The task is to find, among 10 crystals of space group Cm, one whose formation energy is -0.6508 eV/atom within 0.0300 eV/atom. The formation energy comes from PET-OMat-S+D3(BJ) calculations in UPET, run for one candidate at a time.

Earlier calculations already provide the volume per atom of all candidates:

\begin{tabular}{lr}
\hline
candidate & volume per atom (Å³) \\
\hline
AlB5AsN5 & 12.472 \\
AlB5PN5 & 12.070 \\
W2Se3S & 19.429 \\
Al3Se2S & 23.553 \\
BiSbTe2S & 29.771 \\
Ga3In3Te2Se4 & 28.784 \\
AlIn4Sb3As2 & 31.073 \\
AlGaInP3 & 21.868 \\
AlB5SbN5 & 13.335 \\
Mg2Zn4Te3S3 & 24.838 \\
\hline
\end{tabular}

Earlier results for crystals of space group Cm show that those with a larger volume per atom mostly have a higher formation energy. That guides the choice of the next candidate. First up is AlB5AsN5. Its formation energy comes out at -0.9244 eV/atom. The result is below the target, so I moved to a crystal with a larger volume per atom, namely W2Se3S at 19.429 Å³. It gives -0.6531 eV/atom. With this result inside the tolerance, the search is complete after two runs.